We look for the pressure at which the maximum zone-centre phonon frequency without LO shift of GaAs (wurtzite) reaches 256.1 cm⁻¹ within 0.5 cm⁻¹, and answer this with PBE calculations in VASP. The available settings are 0, 0.5, 1 and 2 GPa, and no others.

Our first run uses 0 GPa and returns 253.7 cm⁻¹. A first result below the target at the outermost setting leaves only one direction open. The search therefore turns to 0.5 GPa and finds 256.3 cm⁻¹. The value falls within the tolerance, and the search concludes here.